# Crystals that contain selenium screened for a target density

Which of 17 crystals that contain selenium has a density of 4.65 g/cm³, within 0.10 g/cm³? We calculate the density for one candidate at a time. Each run uses PET-OMat-S in UPET. The following table gives the known mean atomic mass of every candidate.

```
candidate            mean atomic mass (u)
Ba4Y2ScInSe10 (Cm)                     93
ZrSnSe2S2 (Cmm2)                       72
CdSe (zinc blende)                     96
FeTeSe (Pmn2_1)                        87
VCu3Se3S (R3m)                         64
HgSe (zinc blende)                    140
Ga2SeS (Pmn2_1)                        63
Cd2PbSe2S (Imm2)                      104
BaZrSe3 (P6_3/mmc)                     93
Ga2AgAsSeS (C222_1)                    72
Pd5Pt3Se8 (P1)                        109
Ag4Bi4Se7S (R3m)                      116
Ga4Ag2As2Se3S (C2)                     76
Mg3Cd3Te5Se (Cm)                       94
MnGaSe2I (P2/m)                        82
PbSe2 (Fd-3m)                         122
Mg7SeS6 (Imm2)                         32
```

For crystals that contain selenium, earlier results link two properties. A higher mean atomic mass mostly comes with a higher density. We pick candidates with this in mind.

1. We start with Ga4Ag2As2Se3S. The result is 5.14 g/cm³.
2. This is too high. So we pick a crystal with a lower mean atomic mass: ZrSnSe2S2, with 72 u. It gives 4.65 g/cm³.

The value agrees with 4.65 g/cm³ within the tolerance. So this crystal is the one we wanted.